Tuning the lattice parameter c of Pb2SeS (R-3m) through the pressure

To find the pressure at which Pb2SeS (R-3m) has a lattice parameter c of 20.33 Å, within 0.01 Å, a series of LDA calculations was run in CP2K 2026.2. Runs can be performed at 0, 0.5, 1 and 2 GPa, and at no settings in between.

Starting from 0 GPa, the first result is 20.45 Å.

At this point the result is too high. It is known that pressure usually shortens the lattice parameters. This points the search toward 0.5 GPa, where the value is 20.39 Å.

A linear estimate from the last two results places the target near 1.00 GPa, so the next run is at 1 GPa, the closest available setting. It yields 20.33 Å.

This is within the tolerance of the target, so the search ends here.